We want the biaxial strain in the (0001) plane that brings the Fermi velocity of CrMoCN (P3m1) to 4.07 ×10⁵ m/s, allowing 0.03 ×10⁵ m/s either way. Calculations with PBEsol in VASP settle this. We can only run the calculation at -2, -1, 0, +1 and +2 %.

The starting point is -2 %, with a result of 4.44 ×10⁵ m/s. A first run at the outermost setting gave a value that was too high. The only way to go from there is toward the other end, so we tried 0 % next and got 4.19 ×10⁵ m/s. Drawing a straight line through the last two results puts the target at about +1.0 %. We run at +1 %, the closest setting available, and get 4.06 ×10⁵ m/s. This meets the target of 4.07 ×10⁵ m/s within the tolerance, so no further runs are needed.

The table below lists every run from this section in the order it was carried out.

| strain (%) | mean Fermi velocity (×10⁵ m/s) |
|---|---|
| -2 | 4.44 |
| 0 | 4.19 |
| 1 | 4.06 |